**Crystals of space group R-3m: matching a target density**

Target: a density of 11.17 g/cm³, within 0.30 g/cm³. The candidates are 16 crystals of space group R-3m. Their density is calculated one by one with r2SCAN in VASP 6.6.1.

For all candidates, the mean atomic mass is known in advance. The values follow.

<table>
<tr><th>candidate</th><th>mean atomic mass (u)</th></tr>
<tr><td>K</td><td>39.10</td></tr>
<tr><td>GaAlN2</td><td>31.18</td></tr>
<tr><td>Ga</td><td>69.72</td></tr>
<tr><td>FeAu</td><td>126.41</td></tr>
<tr><td>Sr2TeSe</td><td>95.45</td></tr>
<tr><td>AuSi</td><td>112.53</td></tr>
<tr><td>BiS2N</td><td>71.78</td></tr>
<tr><td>ZrTiN2</td><td>41.78</td></tr>
<tr><td>Y2AsN</td><td>66.69</td></tr>
<tr><td>SrRe</td><td>136.92</td></tr>
<tr><td>TiO2</td><td>26.62</td></tr>
<tr><td>Cr</td><td>52.00</td></tr>
<tr><td>B6As</td><td>19.97</td></tr>
<tr><td>Rb2ICl</td><td>83.32</td></tr>
<tr><td>AlSi3C</td><td>24.65</td></tr>
<tr><td>Na2ICl</td><td>52.08</td></tr>
</table>

The candidates are crystals of space group R-3m. For such crystals of space group R-3m, earlier results link a higher mean atomic mass with a higher density in most cases. The choice relies on this link.

1. The first candidate is AlSi3C. Its density comes out at 2.38 g/cm³.
2. The result is too low. Next comes AuSi, with a higher mean atomic mass of 112.53 u. Its value is 10.98 g/cm³.

It matches the target of 11.17 g/cm³. The search stops after two runs.